Aim: find the biaxial strain in the (100) plane at which Si4Ge3Sn (Pm) has a mean nearest-neighbour distance of 2.437 Å, within 0.002 Å. Calculations with GFN1-xTB in tblite 0.8.0. Available settings for the runs: -1.5, -0.75, 0, +0.75 and +1.5 %. No other values can be run.

Starting at +0.75 %, the result is 2.466 Å. So far the value is too high. The next run uses 0 %, chosen because stretching a crystal usually moves its atoms apart. It gives 2.457 Å.

A straight line through the last two runs reaches the target at about -1.67 %. Nearest available setting -1.5 %: 2.438 Å. The target was 2.437 Å, and this result is within tolerance. Done.